This section describes a search among 11 crystals of two elements for a minimum direct gap of 0.69 eV, within a tolerance of 0.10 eV. Each candidate was calculated in turn with LDA as implemented in GPAW 26.7.0. The following table lists the mean nearest-neighbour distance of each candidate, taken from earlier calculations.

\begin{tabular}{lr}
\hline
candidate & mean nearest-neighbour distance (Å) \\
\hline
Cu2S (Pn-3m) & 2.0878 \\
PtN2 (Pa-3) & 1.6222 \\
CeO2 (rutile) & 2.2263 \\
AgH (wurtzite) & 1.8965 \\
Si2Ge (Imm2) & 2.3547 \\
Ca2Pb (antifluorite) & 3.2121 \\
BeSe (P-3m1) & 2.2049 \\
GeS2 (CdI2 type) & 2.3927 \\
Li2O (antifluorite) & 1.9745 \\
SiC3 (P-4m2) & 1.6756 \\
AgCl (zinc blende) & 2.5024 \\
\hline
\end{tabular}

For crystals of two elements, earlier results indicate that the minimum direct gap is mostly smaller where the mean nearest-neighbour distance is larger. The choice of candidates follows this trend. The first candidate is BeSe, whose minimum direct gap comes out as 4.15 eV. Too high a value calls for a larger mean nearest-neighbour distance. The next candidate is Ca2Pb, at 3.2121 Å, and it gives 0.67 eV. This crystal is the one we were looking for, and the search ends here.